### Finding a crystal with a chosen bulk modulus among crystals of space group P-43m

The bulk modulus should be 63.6 GPa, within 5.0 GPa. Candidates: 12 crystals of space group P-43m, calculated in turn with r2SCAN in VASP.

The table lists the mean nearest-neighbour distance of each candidate, taken from earlier calculations.

| candidate | mean nearest-neighbour distance (Å) |
|---|---|
| B4AsP3 | 1.9817 |
| Nb4Co4SiGe3 | 2.4382 |
| Al4SbAs3 | 2.4990 |
| Al3InN4 | 1.9374 |
| Ge5C3 | 2.0861 |
| Si3P4 | 2.2713 |
| Si3Ge4Sn | 2.4487 |
| Ga4SbAs3 | 2.4929 |
| Ga4PN3 | 2.0359 |
| In4SbP3 | 2.6093 |
| AlIn3N4 | 2.0078 |
| In4SbAs3 | 2.6824 |

The choice of candidates follows a trend seen earlier for crystals of space group P-43m. Those with a larger mean nearest-neighbour distance mostly have a lower bulk modulus. First candidate: Ga4PN3, bulk modulus 155.0 GPa. To bring the value down, Ga4SbAs3 is chosen for its larger mean nearest-neighbour distance (2.4929 Å). Result: 67.0 GPa. The result is close enough to 63.6 GPa, and the search ends with this crystal.